Tuning the longitudinal speed of sound of Si5Ge6Sn (Pm) through the share of Ge replaced by C

The longitudinal speed of sound of Si5Ge6Sn (Pm) is to be brought to 5.81 km/s, within 0.20 km/s, by choosing the share of Ge replaced by C. Calculations use PET-MAD-S 1.6 in UPET. Only the settings 16.7, 66.7, 83.3 and 100 % are available for calculation.

The first run, at 83.3 %, gives 8.84 km/s.

The value lies too high. To find which way to go, the next run is at 100 %, and it gives 9.98 km/s.

From a straight line through the last two results, the target lies at about 39 %. The next run is at 16.7 % and gives 5.77 km/s.

The target is met within the tolerance. The search ends with this run.